Finding the biaxial strain in the (010) plane that gives Li5AgCl6 (C2/m) a set strain normal to the plane

We calculate the strain normal to the plane of Li5AgCl6 (C2/m) with PET-OMAD-S+D3(BJ) in UPET at several values of the biaxial strain in the (010) plane until it equals -0.61 % within 0.20 %. Runs can be made at -2, -1, +1 and +2 % only.

A first run at -2 % yields 1.69 %. A crystal that is stretched in a plane usually gets thinner across it. With the value too high, the search moves to -1 %, which gives 0.83 %. The last two runs, joined by a straight line, point to about +0.7 %. At +1 %, the closest available, the result is -0.72 %. This lies within the tolerance. Done after three runs.

Each run described so far appears below, first to last.

```
strain (%),normal strain (%)
-2,1.69
-1,0.83
1,-0.72
```